## Which of the crystals that contain selenium has the required band gap

We look among 10 crystals that contain selenium for one with a band gap of 1.61 eV, to within 0.04 eV. Each candidate is calculated separately with HSEsol in VASP. Structural relaxation was done separately, with r2SCAN+D3(BJ), ahead of the calculations reported here.

The mean atomic mass is already known for every candidate and is listed below.

```
candidate          mean atomic mass (u)
MoSe2 (P6_3/mmc)                   84.6
Ga2TeSe (R3m)                      86.5
ZnGeSe3 (R-3)                      75.0
W3MoTe2Se6 (Pmm2)                 114.7
Bi4Te3Se3 (C2/m)                  145.6
Bi3SbTe3Se3 (Cm)                  136.8
W4Se5S3 (Cm)                      102.2
In2TeSe (R3m)                     109.1
Al2TeSe (R3m)                      65.1
HfSe2 (CdI2 type)                 112.1
```

Earlier results for crystals that contain selenium show that those with a higher mean atomic mass mostly have a smaller band gap. We use this to guide the choice of the next candidate.

1. Run 1: W3MoTe2Se6, giving 1.21 eV.
2. To bring the value up toward the target, we try a lower mean atomic mass. Ga2TeSe, at 86.5 u, gives 1.09 eV.
3. Ga2TeSe did not follow the rule of thumb and moved the result away from the target. We continue, keeping in mind that mean atomic mass is not the whole story. To bring the value up toward the target, we try a lower mean atomic mass. Al2TeSe, at 65.1 u, gives 1.62 eV.

That result is within the tolerance, so this crystal is the one sought.